This section determines, by PBEsol calculations in VASP, the biaxial strain in the (001) plane for which the strain normal to the plane of Sn4Pb2Se3S3 (P2/m) is 1.2 %, within 0.2 %. Runs are restricted to the settings -1.6, -0.8, +0.8 and +1.6 %.

The first run, at +1.6 %, gives -1.7 %. At this stage the result was too low. It is known that a crystal that is stretched in a plane usually gets thinner across it. Accordingly, the search moved to +0.8 %, where the calculated value was -0.9 %. Drawing a straight line through the two latest results gives about -1.30 % for the target. The run is made at -1.6 %, the nearest available setting, and yields 1.7 %. A linear estimate from the last two runs places the target near -1.14 %. The closest available setting is -0.8 %, which gives 0.9 %. The target value, 1.2 %, falls between the results for -1.6 % and -0.8 %, which are neighbouring settings. Neither result lies within the tolerance, and the search therefore found no suitable setting. The setting -0.8 % comes closest, with 0.9 %, and a linear estimate places the target near -1.10 %.